This search uses PBEsol in the unnamed code to calculate the estimated Vickers hardness of 17 crystals that contain antimony, one at a time, until one comes to 5.6 GPa within 0.1 GPa.

Here is the bulk modulus for each candidate, taken from earlier calculations.

| candidate | bulk modulus (GPa) |
|---|---|
| Ga5SbAs2P2 (Imm2) | 70 |
| Al4SbAsP2 (Pmm2) | 73 |
| AlGaIn2Sb3As (Cm) | 50 |
| AlGa3Sb2As2 (Cm) | 60 |
| AlGa4Sb5 (I-4m2) | 52 |
| Ga4In3Sb7 (R3m) | 47 |
| AlGaInSb3 (Cm) | 49 |
| Al4GaSb5 (R3m) | 53 |
| Al4In2Sb4AsP (Cm) | 54 |
| Ga2InSb3 (Imm2) | 48 |
| Al3InSb3As (Pm) | 54 |
| AlGaInSb2P (C222_1) | 57 |
| In7Sb2As4P (R3m) | 52 |
| Al5SbAs4 (Imm2) | 68 |
| Al2Ga4Sb3As3 (P3m1) | 60 |
| Ga3InSb2As2 (P3m1) | 56 |
| Al2InSb2As (Cm) | 54 |

Previous results for crystals that contain antimony point to a simple pattern. Where the bulk modulus is higher, the estimated Vickers hardness is mostly higher as well, and the search follows that.

1. We start with AlGaIn2Sb3As. Its estimated Vickers hardness comes out at 3.9 GPa.
2. Too low, so the next pick has a higher bulk modulus. That is Al5SbAs4, at 68 GPa, and it comes out at 5.6 GPa.

That is a match, which ends the search after two runs.